Calculations in VASP with G0W0@PBEsol give the minimum direct gap of one candidate at a time. The search covers 12 crystals that contain caesium. The target is 5.000 eV, within 0.300 eV. Before these calculations, the crystal structures had been relaxed with another method, PBEsol. The mean atomic mass of each candidate is already known:

```
candidate                   mean atomic mass (u)
CsKS (P4/nmm)                              68.02
CsKPtF6 (F-43m)                            53.45
CsMgF3 (cubic perovskite)                  42.84
Cs2SiF6 (Fm-3m)                            45.32
Cs3Sb (Fm-3m)                             130.12
CsRbO (half-Heusler)                       78.13
CsNaGeF6 (F-43m)                           38.06
Cs2TiCl6 (Fm-3m)                           58.49
CsPbBr3 (cubic perovskite)                115.96
CsI (CsCl type)                           129.91
CsHgF3 (cubic perovskite)                  78.10
CsI (rock salt)                           129.91
```

Among crystals that contain caesium, a higher mean atomic mass mostly goes with a smaller minimum direct gap. Earlier results show this. We use it to pick the next candidate.

1. First up: Cs3Sb, with a minimum direct gap of 1.960 eV.
2. Below target, so the search turns to a lower mean atomic mass. CsHgF3 has 78.10 u and gives 4.862 eV.

That is close enough to 5.000 eV. The search ends after two runs.